The aim is to find, among 13 crystals of three elements, one with a mean nearest-neighbour distance of 2.061 Å within 0.030 Å. Candidates are calculated one by one using vdW-DF-cx in SIESTA 5.4.2.

Below, the candidates are listed together with their mean atomic mass, which is known beforehand.

```
candidate                  mean atomic mass (u)
Li2InAg (F-43m)                            59.1
Ga4AsN3 (P-43m)                            49.5
ZrGeO4 (P2_1/c)                            38.0
ScInN2 (R-3m)                              46.9
CaMgF4 (P4/mmm)                            23.4
ScPdP (half-Heusler)                       60.8
LiTlGe (half-Heusler)                      94.6
ScVCl6 (P-31m)                             38.6
Cd4Te3Se (P-43m)                          113.9
BaZrO3 (cubic perovskite)                  55.3
MnZnO2 (P-6m2)                             38.1
Al2NiRu (P4/mmm)                           53.4
TlAg2Se2 (I4/mmm)                         115.6
```

The choice of candidate is guided by earlier results for crystals of three elements: in these, the mean atomic mass and mean nearest-neighbour distance mostly rise together, so a higher mean atomic mass points to a larger mean nearest-neighbour distance.

We begin with BaZrO3, which gives 2.273 Å. Since the value is too high, MnZnO2 is tried next because of its lower mean atomic mass of 38.1 u. Its result is 2.057 Å. That matches the target within the tolerance, and the search stops.